Our search covers 8 crystals that contain hafnium. The target is a minimum direct gap of 4.75 eV with a tolerance of 0.10 eV. Each step is one calculation with PW91 in Quantum ESPRESSO 7.5.

Earlier calculations provide a useful starting point. The table lists the volume per atom of every candidate.

\begin{tabular}{lrr}
\hline
candidate & structure & volume per atom (Å³) \\
\hline
CaHfO3 & cubic perovskite & 13.8 \\
Hf3N4 & I-43d & 15.6 \\
HfO2 & P2\_1/c & 11.7 \\
HfO2 & rutile & 12.7 \\
HfC & zinc blende & 16.2 \\
HfO2 & P4\_2/mnm & 12.8 \\
ZrHfO4 & P-4m2 & 11.4 \\
HfO2 & P4\_2/nmc & 11.3 \\
\hline
\end{tabular}

We can make use of earlier results for crystals that contain hafnium. In those, the volume per atom and the minimum direct gap mostly move in opposite directions, so a larger volume per atom points to a smaller minimum direct gap.

The search opens with ZrHfO4, whose minimum direct gap turns out to be 4.35 eV.

The value is below the target. We therefore choose HfO2 (P4_2/nmc), which has a smaller volume per atom of 11.3 Å³, and obtain 4.81 eV.

This crystal meets the target of 4.75 eV. The search took two runs.